Among 14 crystals that contain oxygen, we look for a density of 8.60 g/cm³, within 0.20 g/cm³. One candidate at a time, SCAN calculations in VASP 6.6.1 give the density. We start from the mean atomic mass, already known for all candidates:

```
candidate         structure  mean atomic mass (u)
Ag2PbO2                C2/c                    91
NbVO4                 P-4m2                    35
CdO             zinc blende                    64
Cs2O                   R-3m                    94
Ba2ZrHfO6            P4/mmm                    64
BaZrO3     cubic perovskite                    55
La2YAlO6              P-6m2                    49
Cu2PbO2                C2/c                    73
SrSnO3     cubic perovskite                    51
LaYO3                  P3m1                    55
MgAl2SnO6               R32                    29
InHgSnO4             Pmc2_1                    71
KCdCClO3              P-6m2                    35
HfSnO4                 Cmmm                    60
```

Among crystals that contain oxygen, a higher mean atomic mass mostly goes with a higher density, according to earlier results. This guides which candidate we try.

1. We start with MgAl2SnO6, which gives 5.16 g/cm³.
2. This is too low, so we move to a crystal with a higher mean atomic mass: Cu2PbO2, with 73 u. It gives 8.18 g/cm³.
3. Since the value is too low, we try Ag2PbO2, which has a higher mean atomic mass (91 u). It gives 8.70 g/cm³.

This crystal meets the target of 8.60 g/cm³, so the search ends after three runs.